# Searching crystals that contain calcium for a target band gap

The search covers 14 crystals that contain calcium and seeks a band gap of 3.843 eV, within 0.200 eV, using PW91 in SIESTA for one candidate after another. The calculations use crystal structures relaxed beforehand with another method, PBE.

The following table lists the mean atomic mass of each candidate, which is already known.

```
candidate,mean atomic mass (u)
BaCaYAsO6 (F-43m),44
CaSc2Si2O8 (P-3c1),24
SrCaTeS (R3m),72
Ca2TiSiO6 (P4/mmm),25
Ca3Zr2HfO9 (P-3m1),42
CaZr2SnO6 (P4/mmm),44
BaCaZr2O6 (P4/mmm),46
Ba2CaIrO6 (Fm-3m),60
CaHfAl2O6 (Imm2),37
CaZr2PbO6 (P4/mmm),53
CaPtB2O6 (R-3),35
CaAlCdSi2 (P3m1),47
CaLu2ZrCu4 (R-3m),92
CaHCl (P6_3/mmc),26
```

In earlier results for crystals that contain calcium, the band gap is mostly smaller when the mean atomic mass is higher. The candidates are chosen with this in mind.

Starting with Ca3Zr2HfO9, the search obtains 3.320 eV.

The result falls short of the target. The search moves to a lower mean atomic mass and takes CaPtB2O6 (35 u), which gives 2.161 eV.

With CaPtB2O6, the result drifts away from the target, so the rule based on the mean atomic mass does not hold here. Since the value lies below the target, the search picks CaSc2Si2O8, whose mean atomic mass of 24 u is lower. It gives 4.822 eV.

The last two results, joined by a straight line, point to a mean atomic mass of about 28 u. CaHCl (26 u) lies nearest and gives 3.822 eV.

This crystal meets the target of 3.843 eV, so no further candidate follows.